Finding a crystal with a wanted elastic constant C12 among crystals of space group P4/mmm that contain aluminium

Using PBEsol in SIESTA, we calculate the elastic constant C12 of 9 crystals of space group P4/mmm that contain aluminium one at a time until we find one at 37.1 GPa, within 4.0 GPa.

For each candidate, the formation energy is known from previous calculations, as listed below.

```
candidate  formation energy (eV/atom)
Al2CuRu                       -0.4779
TiAl                          -0.4132
Ba2TaAlO6                     -3.1847
Al2NiRu                       -0.6823
TaAl                          -0.2184
ScAlN2                        -1.7891
Sr5AlIn4                      -0.4674
YAlN2                         -1.3852
Sr5AlCd4                      -0.2649
```

Earlier results for crystals of space group P4/mmm that contain aluminium show that those with a higher formation energy mostly have a lower elastic constant C12. We use this to guide the choice of candidates.

A first run for Ba2TaAlO6 yields 104.4 GPa.

The result is above the target, which points to a crystal with a higher formation energy. Next is YAlN2 (-1.3852 eV/atom), giving 78.2 GPa.

Too high. We therefore moved to a higher formation energy and took TiAl, with -0.4132 eV/atom. It yields 61.4 GPa.

The target lies lower, so we went to a crystal with a higher formation energy: TaAl, at -0.2184 eV/atom, which gives 37.9 GPa.

This is within the tolerance, so this crystal is the one sought.